Which of 14 crystals that contain oxygen has a density of 4.036 g/cm³, within 0.200 g/cm³? The density is calculated with PBEsol in VASP, one candidate at a time. Each candidate's mean atomic mass is known beforehand and given below.

<table>
<tr><th>candidate</th><th>mean atomic mass (u)</th></tr>
<tr><td>V2O5 (C2/c)</td><td>26</td></tr>
<tr><td>Na3LiB4O8 (P1)</td><td>15</td></tr>
<tr><td>CrW2O9 (P4/mmm)</td><td>47</td></tr>
<tr><td>ZnTeO4 (P2/c)</td><td>43</td></tr>
<tr><td>K3SbO3 (I-43m)</td><td>41</td></tr>
<tr><td>CaFeClO2 (C2/m)</td><td>33</td></tr>
<tr><td>CrMoO6 (P4cc)</td><td>30</td></tr>
<tr><td>Re2MoO9 (P-3m1)</td><td>51</td></tr>
<tr><td>SnPb2O6 (C2/m)</td><td>70</td></tr>
<tr><td>ZrNb2Pb3O9 (P4/mmm)</td><td>70</td></tr>
<tr><td>Zr3HfO8 (C2/c)</td><td>48</td></tr>
<tr><td>Y3NbO7 (Pnma)</td><td>43</td></tr>
<tr><td>CrFeBi2O6 (R3)</td><td>62</td></tr>
<tr><td>Ba3SrHf2O8 (Amm2)</td><td>70</td></tr>
</table>

Guide: for crystals that contain oxygen, earlier results show a higher density mostly where the mean atomic mass is higher.

For SnPb2O6, tried first, the density comes out at 9.039 g/cm³. To come down, the search turns to a lower mean atomic mass: CrMoO6 (mean atomic mass 30 u) yields 4.016 g/cm³. This matches 4.036 g/cm³ within the tolerance, so this crystal is the one looked for.